I want to find the strain along [001] under uniaxial stress at which AlAgSe2 (I-42d) has a volume per atom of 24.81 Å³, to within 0.01 Å³. The runs use HSE06 in VASP. The calculations can be set up at -1, 0, +1 and +2 %, and at no other settings.

The run at 0 % comes out at 24.74 Å³. So far the result is too low. It is known that stretching a crystal usually gives it more volume. That points to +2 % as the next setting, and it gives 24.84 Å³.

A straight line through the last two runs reaches the target at about +1.4 %. The nearest available setting is +1 %, which gives 24.79 Å³. No setting reaches the target of 24.81 Å³ within the tolerance. The neighbouring settings +1 % and +2 % give results on either side of it, but neither is close enough. The closest is +1 %, with 24.79 Å³. A straight line between the two results reaches the target at about +1.4 %.